Finding the biaxial strain in the (0001) plane that gives GaAlN2 (P3m1) a chosen band gap

Which biaxial strain in the (0001) plane gives GaAlN2 (P3m1) a band gap of 3.44 eV, to within 0.01 eV? r2SCAN runs in GPAW settle this. Runs are possible only at the following settings: -1, -0.5, 0, +0.5 and +1 %.

The search starts at 0 %, which gives 3.39 eV.

The result falls short of the target. A second run, at −1 %, shows the direction and gives 3.43 eV. The target 3.44 eV is met within the tolerance, and the search ends.